The aim here is to find the pressure at which TaNbN2 (P3m1) attains a volume per atom of 12.82 Å³, to within 0.03 Å³. The answer comes from calculations with r2SCAN, run in VASP. Within this study, a crystal can be computed at 0, 2.5, 5 and 10 GPa only.

Starting at 0 GPa gives a value of 13.06 Å³.

It is well established that pressure lowers the volume per atom. As the current result was too high, the setting 5 GPa was the sensible next choice, and it returned 12.80 Å³.

With this result inside the tolerance, the search is complete after two runs.

If the value is interpolated between runs, 12.82 Å³ itself corresponds to roughly 4.62 GPa.